**Screening crystals of space group Amm2 for a prescribed shear modulus**

To identify which of 14 crystals of space group Amm2 has a shear modulus of 39.68 GPa within 7.00 GPa, we compute the shear modulus of individual candidates sequentially with PET-OMAD-S in UPET 0.3.1. The following table gives the volume per atom of the candidates, taken from previous calculations.

```
candidate    volume per atom (Å³)
Ca2CdSb                      28.8
Nb6B3C                       12.2
Zr3Ru2WSi3                   15.8
Ba2GeSn5                     29.7
Mg4Te2SeS                    28.5
InAuSn                       24.0
TiW2CN2                      10.0
Lu3In2Pt3Sn                  20.3
Ca2SnSb                      28.8
Pd5PtGe3                     14.8
Mg3B5C                        9.1
W2Si3Ge                      13.8
Ta3Nb2N5                     10.7
Ca2GaPb                      28.2
```

Earlier results for crystals of space group Amm2 show that those with a larger volume per atom mostly have a lower shear modulus. This tendency guides the choice of candidates.

The initial candidate, Nb6B3C, returns a shear modulus of 152.65 GPa. This result is too high, so a crystal with a larger volume per atom is chosen next: InAuSn, with a volume per atom of 24.0 Å³. It gives 7.77 GPa. A linear estimate places the target at a volume per atom of about 21.4 Å³. Among the candidates still available, Lu3In2Pt3Sn (20.3 Å³) lies nearest and returns 41.15 GPa. With this result, the desired crystal has been found after three runs in total.